Among 12 crystals that contain chromium, we look for one with an effective electron mass of 1.99 mₑ within 0.06 mₑ. PBEsol calculations in VASP handle one candidate after the other. From earlier calculations, the band gap of every candidate is known:

```
candidate  structure  band gap (eV)
CrW3O12           Cm            1.2
NaCrS2          R-3m            0.9
CrSeO4          C2/c            0.5
Rb3Cr2Cl9   P6_3/mmc            1.5
MnCrCdO4        C2/c            0.6
CrAgS2           R3m            0.5
MgCrO4      I4_1/amd            2.0
K3Cr2AgO8      P-3m1            2.1
CrSi2         P6_422            0.3
VCrO4           Cmcm            0.4
MgCr2O4       spinel            0.8
LiCrO2          R-3m            0.9
```

This trend holds for crystals that contain chromium in earlier results: as the band gap gets larger, the effective electron mass mostly gets larger. It guides which candidate comes next.

CrSeO4 comes first and gives an effective electron mass of 0.73 mₑ. The result falls short of the target. We pick Rb3Cr2Cl9, with a larger band gap of 1.5 eV, and obtain 2.03 mₑ. This is the crystal the search looks for, so the search stops.